### Search over pressure for a target mean nearest-neighbour distance of Ge (Ia-3)

For Ge (Ia-3), the pressure was sought at which the mean nearest-neighbour distance equalled 2.376 Å to within 0.001 Å. The mean nearest-neighbour distance was calculated with Tersoff using LAMMPS 22 Jul 2025. Runs were possible only at the following settings: 0, 1, 2, 3 and 4 GPa.

The search began at 2 GPa, where the result was 2.386 Å. The current value was too high, and because pressure usually brings the atoms closer together, the search turned to the side this implied. At 4 GPa the result was 2.376 Å. The value was within the tolerance, so the search concluded after two runs.